In this section I look among 11 films that contain aluminium for one whose surface energy is 0.808 J/m², to within 0.040 J/m². Each candidate was calculated in turn with MACE-MPA-0+D3(BJ), using MACE 0.3.16.

Earlier calculations provide the mean nearest-neighbour distance of every candidate, and I collect them here.

<table>
<tr><th>candidate</th><th>crystal structure</th><th>film</th><th>mean nearest-neighbour distance (Å)</th></tr>
<tr><td>MgAlInO4(11-20)</td><td>R3m</td><td>6.6 Å</td><td>1.9181</td></tr>
<tr><td>Al2GaSb3(11-20)</td><td>P3m1</td><td>4.4 Å</td><td>2.6392</td></tr>
<tr><td>AlAs(11-20)</td><td>wurtzite</td><td>8.0 Å</td><td>2.4314</td></tr>
<tr><td>LaScAl2O6(100)</td><td>Imm2</td><td>8.0 Å</td><td>1.9501</td></tr>
<tr><td>Al2Ga2SiO8(001)</td><td>C2/m</td><td>22.4 Å</td><td>1.7883</td></tr>
<tr><td>Al2InP2N(11-20)</td><td>P3m1</td><td>5.6 Å</td><td>2.1565</td></tr>
<tr><td>Al2O3(001)</td><td>C2/m</td><td>16.5 Å</td><td>1.7784</td></tr>
<tr><td>GaAlAs2(11-20)</td><td>P3m1</td><td>6.1 Å</td><td>2.4338</td></tr>
<tr><td>Al2Ga2InSb5(11-20)</td><td>R3m</td><td>6.7 Å</td><td>2.6537</td></tr>
<tr><td>Al4GaSb4P(11-20)</td><td>R3m</td><td>8.5 Å</td><td>2.5483</td></tr>
<tr><td>GaAlSb2(11-20)</td><td>R3m</td><td>4.4 Å</td><td>2.6360</td></tr>
</table>

In earlier results for films that contain aluminium, the mean nearest-neighbour distance and the surface energy have mostly moved in opposite directions, a larger mean nearest-neighbour distance going with a lower surface energy. I follow this trend in picking the next candidate.

1. The search starts with Al4GaSb4P(11-20). Its surface energy is 0.667 J/m².
2. Too low. The next choice is therefore GaAlAs2(11-20), with a smaller mean nearest-neighbour distance of 2.4338 Å. Its result is 0.794 J/m².

The search is over: this is the crystal that meets the target of 0.808 J/m².